The target is a band gap of 2.86 eV, with a tolerance of 0.10 eV. There are 12 crystals of space group I-4 to choose from. We calculate them one at a time, with PBEsol in VASP 6.6.1.

For each candidate, the formation energy has been calculated before. These values are collected below.

```
candidate    formation energy (eV/atom)
CuAgHgGeS4                      -0.2826
CuAgHgSiTe4                     -0.0756
Zn2InPN4                        -0.3890
SrCaHfTiO6                      -3.3678
BaSrZrTiO6                      -3.3129
Zn2CdHgTe4                      -0.3272
BeAg2PbSe4                      -0.2541
Zn2GeSnP4                       -0.1893
Al5As4P                         -0.4614
MgAg2GeTe4                      -0.2146
RbKTc2O8                        -1.8081
ZnAg2SiTe4                      -0.1320
```

Earlier results for crystals of space group I-4 show a trend. Those with a higher formation energy mostly have a smaller band gap. We use this to guide our choice.

First we calculate MgAg2GeTe4. The result is 0.22 eV.

This falls short of the target. Next we look for a lower formation energy. We take BaSrZrTiO6, whose formation energy is -3.3129 eV/atom. It yields 2.47 eV.

The result is below what we want. We turn to SrCaHfTiO6, which has a lower formation energy of -3.3678 eV/atom. Its calculation gives 2.89 eV.

That is a match. The crystal meets the target of 2.86 eV, and the search ends after three runs.